Which of 10 films with (110) faces that contain nickel has a maximum atomic spin moment of 3.58 μB, within 0.10 μB? The maximum atomic spin moment is calculated with PBE in GPAW 26.7.0, one candidate at a time. Earlier calculations give the density of states near the Fermi level for every candidate, as listed below.

```json
[
  {"candidate": "NiPd(110)", "crystal structure": "P4/mmm", "film": "11.5 Å", "DOS within 0.2 eV of the Fermi level (states/eV per atom)": 1.65},
  {"candidate": "FeCoNi2B2(110)", "crystal structure": "Fmm2", "film": "5.4 Å", "DOS within 0.2 eV of the Fermi level (states/eV per atom)": 0.86},
  {"candidate": "Al2Fe3Ni5(110)", "crystal structure": "–", "film": "9 Å, Al at the surface", "DOS within 0.2 eV of the Fermi level (states/eV per atom)": 0.79},
  {"candidate": "Fe3Co2Ni(110)", "crystal structure": "P4/mmm", "film": "4.1 Å", "DOS within 0.2 eV of the Fermi level (states/eV per atom)": 0.67},
  {"candidate": "FeCoNi2(110)", "crystal structure": "Pmm2", "film": "6.1 Å", "DOS within 0.2 eV of the Fermi level (states/eV per atom)": 1.08},
  {"candidate": "MnInNi2(110)", "crystal structure": "Heusler", "film": "8.6 Å", "DOS within 0.2 eV of the Fermi level (states/eV per atom)": 0.66},
  {"candidate": "NiMoSi(110)", "crystal structure": "half-Heusler", "film": "5.9 Å", "DOS within 0.2 eV of the Fermi level (states/eV per atom)": 0.80},
  {"candidate": "MnAlNiPd(110)", "crystal structure": "P4mm", "film": "6.3 Å", "DOS within 0.2 eV of the Fermi level (states/eV per atom)": 0.47},
  {"candidate": "Fe2CoNi(110)", "crystal structure": "Pmmm", "film": "4.1 Å", "DOS within 0.2 eV of the Fermi level (states/eV per atom)": 1.04},
  {"candidate": "AlCoNi(110)", "crystal structure": "half-Heusler", "film": "7.8 Å", "DOS within 0.2 eV of the Fermi level (states/eV per atom)": 1.29}
]
```

To choose among the candidates, we use what earlier results for films with (110) faces that contain nickel show: a higher density of states near the Fermi level mostly comes with a smaller maximum atomic spin moment.

First calculated is NiMoSi(110), and the result is 0.76 μB.

The result falls short, and the next choice is MnAlNiPd(110), whose density of states near the Fermi level of 0.47 states/eV per atom is lower. It yields 3.82 μB.

Because this is too high, we try Fe3Co2Ni(110), which has a higher density of states near the Fermi level (0.67 states/eV per atom), and obtain 2.90 μB.

Joining the last two results by a straight line, the target falls at a density of states near the Fermi level of roughly 0.52 states/eV per atom. Among those left, MnInNi2(110) with 0.66 states/eV per atom is nearest, and its result is 3.72 μB.

The search stops here without a result. Applied to the results so far, the rule used in this search narrows the density of states near the Fermi level of the wanted crystal to the interval from 0.66 states/eV per atom to 0.67 states/eV per atom. No untried candidate lies in that interval. The closest computed value is 3.72 μB, which is that of MnInNi2(110).